This search asks which of 8 films with (11-20) faces reaches an electron affinity of 1.64 eV, with a tolerance of 0.03 eV. The calculations use PBEsol in GPAW 26.7.0 and treat the candidates one by one. The structures used here were not relaxed with the same method but had been relaxed beforehand with LDA.

The table below lists the band gap of all candidates, taken from calculations done earlier.

```json
[
  {"candidate": "Ga2AsP(11-20)", "crystal structure": "R3m", "film": "7.8 Å", "band gap (eV)": 1.00},
  {"candidate": "GaInSbAs(11-20)", "crystal structure": "P3m1", "film": "8.5 Å", "band gap (eV)": 1.02},
  {"candidate": "GaAlP2(11-20)", "crystal structure": "P3m1", "film": "11.5 Å", "band gap (eV)": 1.48},
  {"candidate": "GaInSb2(11-20)", "crystal structure": "R3m", "film": "8.9 Å", "band gap (eV)": 0.73},
  {"candidate": "LiGaO2(11-20)", "crystal structure": "R-3m", "film": "5.8 Å", "band gap (eV)": 2.63},
  {"candidate": "CsICl2(11-20)", "crystal structure": "R-3m", "film": "9.0 Å", "band gap (eV)": 2.04},
  {"candidate": "AlInSbP(11-20)", "crystal structure": "R3m", "film": "8.4 Å", "band gap (eV)": 0.92},
  {"candidate": "Na2YScF8(11-20)", "crystal structure": "–", "film": "8 Å, Sc at the surface", "band gap (eV)": 6.54}
]
```

Earlier results for films with (11-20) faces show that those with a larger band gap mostly have a smaller electron affinity, and we can use this to guide our choice.

1. Our first choice is AlInSbP(11-20). Its electron affinity turns out to be 3.95 eV.
2. This is too high, so we next try a crystal with a larger band gap: Na2YScF8(11-20), whose band gap is 6.54 eV. It gives 1.62 eV.

That is close enough to 1.64 eV, which makes this crystal the one we wanted. We needed two runs to find it.